At what biaxial strain in the (001) plane does Al2S3 (Cc) reach a minimum direct gap of 2.795 eV, to within 0.010 eV? Calculations with PBEsol in VASP can settle this. Only the following settings are available for the runs: -4.5, -3, -1.5 and 0 %.

The first run, at 0 %, gives 2.871 eV. Too high on the first try, and that try was already at one end of the range. So the remaining candidates all lie on one side, and the next run uses −3 %, giving 2.773 eV. Since −3 % and 0 % bracket the target, I tried −1.5 %, which lies between them. That gives 2.833 eV. Between −3 % and −1.5 % the result passes through 2.795 eV, yet both land outside the tolerance. There is no setting in between to try. Of the two, −3 % comes closer, giving 2.773 eV. Interpolating linearly, the target would be reached at roughly −2.5 %.